The task is to find, among 10 crystals that contain germanium, a crystal whose effective hole mass is 1.9 mₑ within 0.1 mₑ. Each candidate is calculated in turn with r2SCAN+rVV10, using VASP. Before these calculations, all structures were relaxed with a different method, r2SCAN. Previous calculations supply the band gap for all candidates. They are collected in the following table.

```
candidate,structure,band gap (eV)
Hf2NiPtGe2,P-4m2,0.35
Si2GeSnO8,Immm,3.33
Ti2NiPtGe2,P-4m2,0.42
ZrHfGeO6,P3m1,2.66
SiGeSnO6,P1,3.66
ZrGeO4,P2_1/c,3.14
ScTaSiGeO8,I-4m2,4.27
Zr3Ge3N8,P-6,1.89
HfSiGe2O8,Pm,2.52
ZnGeO2,R-3m,0.64
```

Earlier results hold a useful trend for crystals that contain germanium. Their effective hole masses mostly rise with their band gaps, so a larger band gap points to a larger effective hole mass, and this guides the choice.

We start with ZnGeO2 and obtain 0.7 mₑ.

Below the target: the next choice is Zr3Ge3N8, with a larger band gap of 1.89 eV, giving 1.3 mₑ.

The linear estimate from the last two results places the target near a band gap of 3.14 eV. The closest candidate left is ZrGeO4 (3.14 eV), which yields 1.9 mₑ.

The match is within the tolerance, so the search over crystals is complete.